### Tuning the ionisation energy of HfS2 (CdI2 type) by number of layers

Problem: for HfS2 (CdI2 type), which number of layers brings the ionisation energy to 7.125 eV within 0.006 eV? Each trial is a PBE0@PBE calculation in GPAW. The geometries come from an earlier relaxation with another method, PBE+D3(BJ). Runs are possible only at 1, 2, 3 and 5 layers.

Run 1, at 1 layer, gives 7.240 eV. Result of the first run: too high, at the end of the range. Hence the search continues on the one remaining side, with 3 layers, which gives 7.205 eV.

Not far enough yet. The next run, further along at 5 layers, gives 7.123 eV. The result meets the target 7.125 eV within the tolerance, so no further run is needed.